Which of the 9 crystals of space group P4/mmm that contain germanium has a Young's modulus within 4.0 GPa of 91.9 GPa? I calculated the candidates in turn with PET-OMat-S, using UPET 0.3.1.

The mean nearest-neighbour distance of each candidate is known from earlier calculations and is listed below.

```
candidate   mean nearest-neighbour distance (Å)
YCoGe5                                   2.6235
La2NiGeO6                                2.0537
Fe6CoGe                                  2.4640
Mn6GaGe                                  2.5758
NiRuGe2                                  2.5864
HfZn2Ge                                  2.7983
Co4NiRuGe4                               2.5000
Mn6GePb                                  2.5746
LaCoNiGe2                                2.5477
```

For crystals of space group P4/mmm that contain germanium, previous results indicate that the mean nearest-neighbour distance and the Young's modulus tend to move in opposite directions: where the mean nearest-neighbour distance is larger, the Young's modulus is mostly lower. This informs the order of candidates. For the first candidate, La2NiGeO6, the Young's modulus comes out as 210.5 GPa. The value is too high. Moving to a larger mean nearest-neighbour distance, the next candidate was LaCoNiGe2, with 2.5477 Å, and it gave 110.2 GPa. A linear estimate from the last two points places the target near a mean nearest-neighbour distance of 2.6378 Å. The closest remaining candidate is YCoGe5, at 2.6235 Å, which yielded 70.3 GPa. A linear estimate from the last two results points to a mean nearest-neighbour distance near 2.5825 Å. The closest remaining candidate is NiRuGe2, at 2.5864 Å, which gives 92.4 GPa. This crystal is therefore the one that was sought.